The aim was to find which of 9 crystals that contain lead had a band gap of 5.4 eV, within 0.1 eV. The band gap was calculated with G0W0@r2SCAN in VASP, one candidate at a time. The geometries used here came from an earlier relaxation with r2SCAN.

For all candidates, the mean atomic mass had been known in advance:

```
candidate                  mean atomic mass (u)
Ge4PbO9 (C2)                                 46
HfTiPb2O6 (P4/mmm)                           74
PbZrO3 (cubic perovskite)                    69
MgSn2PbTe4 (Imma)                           122
Hg3PbS4 (P-43m)                             117
ZrTiPb2O6 (P4/mmm)                           65
Cd2PbSe3 (P3m1)                             111
ScTaPb2O6 (Pmm2)                             74
HgPbS2 (P-4m2)                              118
```

Earlier results for crystals that contain lead had shown that those with a higher mean atomic mass mostly had a smaller band gap. This guided the choice of candidates. Calculation began with HgPbS2, whose band gap came out at 1.2 eV. A result that low called for a lower mean atomic mass. The next candidate, Ge4PbO9, with a mean atomic mass of 46 u, gave 5.5 eV. This crystal was the one sought, and no further candidates were examined.